# Search over thickness of a film with (100) faces for a target mean nearest-neighbour distance in K2S3 (Cmc2_1)

For K2S3 (Cmc2_1), the goal is a mean nearest-neighbour distance of 2.5019 Å within 0.0020 Å, and the thickness of a film with (100) faces that gives it is sought through HSE06 calculations in VASP. Only the settings 3.6, 7.2, 10.8 and 14.3 Å were available for the runs.

A first run is made at 7.2 Å and gives 2.4878 Å.

A second run at 3.6 Å is needed, because the value is too low and one point alone does not show the direction. It gives 2.4488 Å.

The last step went the wrong way, so the next run is at 10.8 Å, on the other side. It gives 2.4970 Å.

Further along in the same direction, the run at 14.3 Å gives 2.5018 Å.

Here the target of 2.5019 Å is met within the tolerance, after four runs in total.